Here, 12 crystals of space group C2/m are candidates for a density of 10.152 g/cm³, with a tolerance of 0.200 g/cm³. Their densities are calculated singly with PBE, run in GPAW 26.7.0, until one fits.

For each candidate, the mean atomic mass is available in advance, as shown here.

\begin{tabular}{lr}
\hline
candidate & mean atomic mass (u) \\
\hline
Al3Ga & 37.7 \\
Ge3Sn4 & 99.0 \\
BaNi2As2 & 80.9 \\
Fe7Ni & 56.2 \\
NbAsP & 66.3 \\
Mg3CdF8 & 28.1 \\
Ge8Se5S3 & 67.0 \\
TaNbP2 & 84.0 \\
HfTiCN & 63.1 \\
Na3Li2Cl5 & 26.0 \\
CrMoB8 & 23.4 \\
Bi & 209.0 \\
\hline
\end{tabular}

For crystals of space group C2/m, earlier work suggests a general tendency: where the mean atomic mass is higher, the density is mostly higher as well. The search makes use of this. The first candidate is Al3Ga, whose density comes out as 3.677 g/cm³. With the value below the target, Bi is chosen for its higher mean atomic mass of 209.0 u. Its result is 10.198 g/cm³. With this value close to 10.152 g/cm³, the search has found its crystal after two runs.